The question here is at which biaxial strain in the (0001) plane the in-plane stress of AlGaInP3 (P3m1) reaches 1.958 GPa, within 0.400 GPa. We answer it with r2SCAN calculations in the unnamed plane-wave code. The settings we can run are -2, -1, +1 and +2 %, and those are the only ones available to us.

At -2 %, our first calculation comes out at -3.753 GPa. The value so far is too low. We know that more stretching needs more tensile stress, so the next setting should be on the side this points to. That is -1 %, and it gives -1.816 GPa. If we draw a straight line through the last two points, it hits the target near +0.9 %. So we run at +1 %, the closest available setting, and get 1.700 GPa. That is within the tolerance, and the search stops after three runs.

Laid out in order, the runs look like this.

| strain (%) | in-plane stress (GPa) |
|---|---|
| -2 | -3.753 |
| -1 | -1.816 |
| 1 | 1.700 |